One at a time, 8 crystals of space group I-4 are calculated with LDA in Quantum ESPRESSO 7.5 until one gives a band gap of 0.970 eV within 0.050 eV. Known values of mean atomic mass for all candidates are given in the following table.

| candidate | mean atomic mass (u) |
|---|---|
| GaInCdTe4 | 115.34 |
| TiSi5N8 | 21.45 |
| AlInAg2Te4 | 108.49 |
| AlPSe4 | 62.31 |
| AlInHgSe4 | 94.04 |
| Ga5As4P | 67.93 |
| Sc2CdSe4 | 74.03 |
| Pd3As | 98.55 |

Within crystals of space group I-4, previous results link a higher mean atomic mass mostly to a smaller band gap. The next candidate is chosen with this in mind. The calculation for Ga5As4P comes first and returns 0.735 eV. Since the value is too low, AlPSe4 is tried next, having a lower mean atomic mass of 62.31 u. It yields 0.896 eV. Next is TiSi5N8, whose mean atomic mass of 21.45 u is lower. Its result is 2.749 eV. Combining the completed calculations with the search criterion places the mean atomic mass of the sought crystal between 21.45 u and 62.31 u. None of the untested candidates lies within this window. Among the crystals computed so far, AlPSe4 came closest, with 0.896 eV.